Which of 13 crystals that contain niobium had a volume per atom of 12.50 Å³, within 0.20 Å³? To find out, we calculated the volume per atom of one candidate at a time, using PBE in VASP 6.6.1.

We already had the mean atomic mass of all candidates, as shown in the table below.

```
candidate,structure,mean atomic mass (u)
Nb9Fe2Os4,Cmm2,113.9
Hf2NbMoSi4,Pmmm,82.3
TiNbCN,R3m,41.7
HfNbC2,P-3m1,73.9
Ti5Nb2C3N4,R3m,36.9
Ta11Nb2Cr6Fe7,R-3m,110.7
TaNb3SiC3,P3m1,65.5
NbVCrN3,P-62c,39.6
BaSrHfNbO6,F-43m,59.2
Nb4Mn2Si5,Ibam,56.5
NbFeB,Fmmm,53.2
Ti3NbN4,P4/mmm,36.6
NbW2MoO8,Cmmm,57.0
```

Our choice was guided by earlier results for crystals that contain niobium. In those, a higher mean atomic mass had mostly come with a larger volume per atom.

As the first candidate we took Ti3NbN4. The result was 9.93 Å³. We were below the target. Following the rule of thumb, we tried TaNb3SiC3, whose mean atomic mass of 65.5 u is higher. The result was 12.60 Å³. This crystal met the target of 12.50 Å³ within the tolerance, so we stopped.